Looking through point defects in crystals that contain molybdenum for a given change in volume per atom

I used PET-OMat-S+D3(BJ) in UPET 0.3.1 to find which of 12 point defects in crystals that contain molybdenum reaches a change in volume per atom of 2.22 %. The tolerance was 0.20 %, and each run covered one candidate. The distance to the site's neighbours of every candidate is already known from earlier calculations. I have listed them below.

<table>
<tr><th>candidate</th><th>crystal structure</th><th>defect</th><th>mean distance to neighbours (Å)</th></tr>
<tr><td>WMoTe2S2</td><td>P3m1</td><td>As-doped, cell of 24 atoms</td><td>2.5383</td></tr>
<tr><td>WMoSe3S</td><td>P3m1</td><td>P-doped, −2% biaxial strain in the (0001) plane, cell of 24 atoms</td><td>2.4499</td></tr>
<tr><td>Mo2TeSe2S</td><td>P-3m1</td><td>Cl-doped, cell of 36 atoms</td><td>2.4679</td></tr>
<tr><td>WMo2Se3S3</td><td>Cm</td><td>As-doped, cell of 27 atoms</td><td>2.5675</td></tr>
<tr><td>WMoSeS3</td><td>P3m1</td><td>11.1% Bi</td><td>2.6855</td></tr>
<tr><td>MoSe2</td><td>P6_3/mmc</td><td>Bi-doped, −3% biaxial strain in the (0001) plane, cell of 24 atoms</td><td>2.7892</td></tr>
<tr><td>MoS2</td><td>P6_3/mmc</td><td>Bi-doped, cell of 24 atoms</td><td>2.8444</td></tr>
<tr><td>WMoS4</td><td>P-3m1</td><td>Bi-doped, cell of 48 atoms</td><td>2.6581</td></tr>
<tr><td>W3MoS8</td><td>Pmm2</td><td>Fe-doped, cell of 24 atoms</td><td>2.3201</td></tr>
<tr><td>WMo3Se6S2</td><td>Cm</td><td>Bi-doped, cell of 24 atoms</td><td>2.7644</td></tr>
<tr><td>W2Mo2TeS7</td><td>P3m1</td><td>Cl-doped, cell of 36 atoms</td><td>2.5116</td></tr>
<tr><td>WMoTeSe3</td><td>P3m1</td><td>Bi-doped, cell of 24 atoms</td><td>2.8054</td></tr>
</table>

I went by a trend seen in earlier results for point defects in crystals that contain molybdenum. Those with a larger distance to the site's neighbours mostly have a larger change in volume per atom.

I started with Bi-doped MoSe2, which gives 2.49 %. Too high, so I picked Bi-doped WMo3Se6S2, whose distance to the site's neighbours is smaller at 2.7644 Å. Its result is 4.86 %. Bi-doped WMo3Se6S2 took the result further from the target. That shows the distance to the site's neighbours is only a rough guide. Since the value is too high, the next choice is As-doped WMoTe2S2, whose distance to the site's neighbours is smaller at 2.5383 Å. The result is 0.41 %. The last two results, on a straight line, reach the target at a distance to the site's neighbours near 2.6303 Å. Among the candidates left, Bi-doped WMoS4 is nearest with 2.6581 Å. It comes out at 2.19 %. That matches the target of 2.22 %. The search ends with this crystal, after four runs.